# The elastic constant C44 of TiC (rock salt) as the pressure is varied

Using UPET 0.3.1 and PET-OMAD-S, we look for the pressure at which the calculated elastic constant C44 of TiC (rock salt) equals 121.1 GPa, allowing a deviation of 1.0 GPa. For this task, the runs have been set up at 0, 3, 6 and 12 GPa and at no other settings.

Our first run is at 0 GPa, and it comes out at 133.9 GPa. Since the first run already sat at an end of the range and came out too high, the search can only move the other way. 6 GPa gives 121.3 GPa. This meets the target of 121.1 GPa within the tolerance, and the search is complete.